### Among crystals that contain sodium, one crystal with the wanted band gap

Here, 8 crystals that contain sodium are candidates for a band gap of 3.05 eV, with a tolerance of 0.20 eV. Their band gaps are calculated singly with PBEsol, run in VASP 6.6.1, until one fits. For each candidate, the formation energy is already known from previous calculations:

<table>
<tr><th>candidate</th><th>structure</th><th>formation energy (eV/atom)</th></tr>
<tr><td>Na2NiCl4</td><td>I4_1/amd</td><td>-1.189</td></tr>
<tr><td>RbNaLi2O2</td><td>Pmn2_1</td><td>-1.435</td></tr>
<tr><td>NaHgP</td><td>P4/nmm</td><td>-0.115</td></tr>
<tr><td>Na4Br3Cl</td><td>Pm-3m</td><td>-1.708</td></tr>
<tr><td>NaAlO2</td><td>P4_12_12</td><td>-2.631</td></tr>
<tr><td>NaTi2BiO6</td><td>R3</td><td>-2.531</td></tr>
<tr><td>NaTi2AsC</td><td>P4mm</td><td>-0.336</td></tr>
<tr><td>Na3LiC2O6</td><td>Cm</td><td>-1.790</td></tr>
</table>

The choice of candidates is guided by a trend seen in earlier results for crystals that contain sodium, in which a higher formation energy is mostly accompanied by a smaller band gap. Calculated first, Na2NiCl4 has a band gap of 0.00 eV. Since the value is too low, the next candidate should have a lower formation energy. NaAlO2, with -2.631 eV/atom, gives 3.62 eV. Linear estimation gives a formation energy of about -2.404 eV/atom for the target. Among the candidates left, NaTi2BiO6 lies nearest at -2.531 eV/atom, and its result is 2.66 eV. No crystal emerged from this search. According to the results and the rule that steered it, the crystal in question ought to have a formation energy of between -2.631 eV/atom and -2.531 eV/atom, but none of the candidates still untried lies there. The nearest value, 2.66 eV, belonged to NaTi2BiO6.